At what share of Ge replaced by Si does Ge4Sn (C2/m) get a lattice parameter b of 4.143 Å, within 0.007 Å? Calculations with PBEsol in the unnamed plane-wave code answer that. Runs were only possible at 0, 12.5, 50, 87.5 and 100 %, so the answer is limited to those points.

The first run, at 12.5 %, gives 4.115 Å.

That is too low, and one run doesn't show which way to go, so the second run is at 0 %. It gives 4.138 Å. That is within tolerance of the target, so the search stops here.